## A wanted mean nearest-neighbour distance for CoSi2 (fluorite) by adjusting the biaxial strain in the (001) plane

Calculations with PBEsol in VASP are used to find the biaxial strain in the (001) plane at which the mean nearest-neighbour distance of CoSi2 (fluorite) equals 2.2874 Å within 0.0020 Å. Only the settings -3, -1.5, 0, +1.5 and +3 % are available for calculation, and no values in between can be run.

The first run, at -1.5 %, gives 2.2927 Å. It is known that stretching a crystal usually moves its atoms apart. Because the current value is too high, the next run used -3 % and obtained 2.2871 Å. That result is within the tolerance, and the search stops after two runs. An exact 2.2874 Å would lie at roughly -2.92 %, interpolating between the runs.